At what share of Te replaced by Se does Zn4Cd2Te3S3 (Cm) reach a mean nearest-neighbour distance of 2.4329 Å, within 0.0030 Å? Calculations with r2SCAN in the unnamed plane-wave code can answer that, as follows. Runs can be set up at 0, 33.3, 66.7 and 100 %, but not at any setting other than these.

I started at 0 %, which gives 2.4617 Å. At an end of the range, the first value was too high. There is nothing further out to try, so the search steps inward to 33.3 %, where the value is 2.4529 Å.

The direction was right, but the step was too short. At 100 % the result is 2.4062 Å. Drawing a straight line through the last two points puts the target near 62 %. I used 66.7 %, the closest available setting, and got 2.4323 Å. That is within tolerance of the target, so the search stops here.

Here are all the runs described above, in the order they were made:

```
share replaced (%)  mean nearest-neighbour distance (Å)
0                                                2.4617
33.3                                             2.4529
100                                              2.4062
66.7                                             2.4323
```